**Cr (diamond): choice of volume per atom for a target pressure**

At what volume per atom does the pressure of Cr (diamond) reach 20 GPa, within 1 GPa? Calculations with LDA in the unnamed plane-wave code answer this. No setting other than 13.283, 13.887, 14.491, 15.698 and 16.302 Å³ is open for a run.

Starting at 15.698 Å³ gives a value of -4 GPa. The value so far is too low. It is known that a smaller volume means a higher pressure. The next setting is therefore 13.887 Å³. It gives 12 GPa. A straight line through the last two runs reaches the target at about 12.98 Å³. The nearest available setting is 13.283 Å³. It gives 20 GPa. This lies close enough to the target of 20 GPa. The search stops after three runs.